**Finding the biaxial strain in the (001) plane that gives Nb3AsP2 (Cm) a chosen density**

The goal here is to find the biaxial strain in the (001) plane at which Nb3AsP2 (Cm) has a density of 7.076 g/cm³, within 0.009 g/cm³. We answer this with PET-OMAD-S, using UPET. Keep in mind that the settings are fixed in advance. Only 0, +0.75, +1.5 and +2.25 % can be used.

The first run, at +2.25 %, gives 6.961 g/cm³. At this point the value is too low. It is known that stretching a crystal usually lowers its density, so the search moves to +1.5 %. The result there is 7.020 g/cm³. A straight line through the last two runs reaches the target at about +0.79 %. The nearest available setting is +0.75 %, which gives 7.078 g/cm³. This meets the tolerance, and the search finishes.